The goal is an isotopically pure lattice thermal conductivity at 300 K of 4.52 W/(m K), within 1.00 W/(m K). The candidates are 15 crystals that contain copper. We calculate them one after the other with PBEsol, using VASP 6.6.1. Here is the Debye temperature for each candidate, taken from earlier calculations.

```
candidate           elastic Debye temperature (K)
CuSi2P3 (Imm2)                              522.3
Zn2GaCuS4 (I-42m)                           361.9
Zn2AlCuS4 (I-42m)                           378.3
CuSbS2 (P3m1)                               299.0
LuCuS2 (P3m1)                               301.8
NbCu3Se4 (P-43m)                            246.6
InCuO2 (R-3m)                               336.2
Cu2HgGeTe4 (I-42m)                          194.6
ZnCu2GeTe4 (I-42m)                          221.1
Li2CuSb (F-43m)                             355.4
CuPN2 (I-42d)                               692.9
GaCuO2 (P6_3/mmc)                           473.3
In2CuAsTe2 (I-4m2)                          209.6
InCuSe2 (P3m1)                              206.8
CuRhO2 (R-3m)                               377.7
```

Earlier results for crystals that contain copper show a pattern. Those with a higher Debye temperature mostly have a higher isotopically pure lattice thermal conductivity at 300 K. This guides our choice.

The first candidate is NbCu3Se4. The calculation gives 6.19 W/(m K).

This is too high. So we pick a crystal with a lower Debye temperature: ZnCu2GeTe4, with 221.1 K. It gives 10.14 W/(m K).

ZnCu2GeTe4 gives a result further from the target. This contradicts the rule of thumb. Other things besides the Debye temperature matter. We keep searching. Being too high, the value calls for a lower Debye temperature. For InCuSe2, with 206.8 K, the result is 5.06 W/(m K).

The search ends here, after three runs. This is the crystal we looked for.